### Films with (110) faces: looking for a given ionisation energy

This search goes through 10 films with (110) faces to find one with an ionisation energy of 5.3 eV within 0.1 eV. Candidates are calculated one by one using LAK in VASP. The crystal structures had been relaxed with r2SCAN before these calculations. From earlier calculations we already know the band gap of every candidate. The values are collected here:

| candidate | crystal structure | film | band gap (eV) |
|---|---|---|---|
| TaAlO4(110) | I4_1md | 6.9 Å | 4.06 |
| RbNaF2(110) | P4/mmm | 13.2 Å | 5.22 |
| Ba2YNbO6(110) | Fm-3m | 12.0 Å | 2.68 |
| ZnTe(110) | zinc blende | 17.1 Å | 2.21 |
| Nb2O5(110) | C2/m | 11.0 Å | 2.85 |
| BAs(110) | zinc blende | 22.0 Å | 0.72 |
| Cs2PtBr6(110) | Fm-3m | 15.0 Å | 1.72 |
| BSi2As(110) | I-42d | 3.6 Å | 0.45 |
| ZnS(110) | zinc blende | 7.7 Å | 3.27 |
| GaP(110) | zinc blende | 9.6 Å | 1.58 |

Earlier results for films with (110) faces show that those with a larger band gap mostly have a higher ionisation energy. We use this to guide the choice.

The search begins with GaP(110). Its ionisation energy is 5.7 eV.

To bring the result down, we choose BAs(110), whose band gap of 0.72 eV is smaller. Its result is 5.3 eV.

This crystal meets the target of 5.3 eV within the tolerance, so we stop after two runs.